### Search among crystals of space group P2_1/c for a given minimum direct gap

The aim is to find which of 10 crystals of space group P2_1/c has a minimum direct gap of 2.185 eV, within 0.100 eV. The minimum direct gap is calculated for one candidate at a time with PBEsol in SIESTA. Geometries come from a prior relaxation with r2SCAN. Each candidate's mean atomic mass is known beforehand and is given in the table below.

```
candidate	mean atomic mass (u)
LuYAl2O6	41.4
K2CO3	23.0
YScAl2O6	28.4
NaSb	72.4
HfO2	70.2
SrSnS2	67.6
BaSnS2	80.0
HfSnO4	60.2
BaZrAl2O6	37.9
LaYAl2O6	37.8
```

The candidates are crystals of space group P2_1/c. For such crystals of space group P2_1/c, earlier results link a higher mean atomic mass with a smaller minimum direct gap in most cases. The choice relies on this link.

For the first candidate, LuYAl2O6, the minimum direct gap comes out as 2.760 eV. The value exceeds the target, so the search moves to a higher mean atomic mass. SrSnS2, at 67.6 u, gives 1.321 eV. The result is too low, so the next candidate has a lower mean atomic mass: HfSnO4, at 60.2 u. It gives 2.432 eV. The search ends without a match. Judging from the results so far and the rule guiding the search, the wanted crystal should have a mean atomic mass between 60.2 u and 67.6 u, but none of the remaining candidates falls in that range. The closest result was that of HfSnO4, at 2.432 eV.